Problem: find the strain along [001] under uniaxial stress for which the calculated band gap of AlIn2SbAs2 (Imm2) lies within 0.01 eV of 0.50 eV. Method: r2SCAN, in GPAW. Only the following settings are available for runs: -1.2, 0, +1.2 and +2.4 %.

Starting at +2.4 %, we find 0.32 eV. An initial calculation at the limit of the range gave a value below the target. Only settings in one direction are therefore left, and 0 % follows with 0.44 eV.

The linear estimate from the last two runs is about -1.2 %. The nearest setting we can use is -1.2 %, and it yields 0.50 eV. That is within the tolerance, and the search is complete.